**Identifying, among elemental crystals, a crystal with a given maximum zone-centre phonon frequency without LO shift**

Which of 10 elemental crystals comes to a maximum zone-centre phonon frequency without LO shift of 513.20 cm⁻¹, within 50.00 cm⁻¹, was determined through successive r2SCAN calculations in GPAW, one candidate per run. Earlier calculations give the bulk modulus for each candidate, as shown below.

\begin{tabular}{lr}
\hline
candidate & bulk modulus (GPa) \\
\hline
Te (P3\_121) & 17.3 \\
Ti (hcp) & 119.5 \\
Ru (hcp) & 332.7 \\
Sn (diamond) & 43.6 \\
Te (P3\_221) & 15.8 \\
C (diamond) & 454.4 \\
Ti (P6/mmm) & 120.8 \\
Si (Ia-3) & 92.2 \\
Al (hcp) & 89.4 \\
C (P6\_3/mmc) & 454.7 \\
\hline
\end{tabular}

In earlier results for elemental crystals, the bulk modulus and the maximum zone-centre phonon frequency without LO shift mostly rise together, and this relation guided which candidate came next.

The initial candidate, Te (P3_221), has a calculated maximum zone-centre phonon frequency without LO shift of 141.01 cm⁻¹. The value being too low, the search turns to Ti (hcp), which has a higher bulk modulus (119.5 GPa). Its calculated value is 173.40 cm⁻¹. This is too low, so a crystal with a higher bulk modulus is taken next: Ru, with a bulk modulus of 332.7 GPa. It gives 255.80 cm⁻¹. As the value is below the target, C (diamond) is chosen next for its higher bulk modulus of 454.4 GPa, and it gives 1321.96 cm⁻¹. The search ended without a match. Taken together, the results and the rule that guided the search place the sought crystal at a bulk modulus between 332.7 GPa and 454.4 GPa, yet none of the remaining candidates falls within that interval. The closest value obtained was that of Ru, at 255.80 cm⁻¹.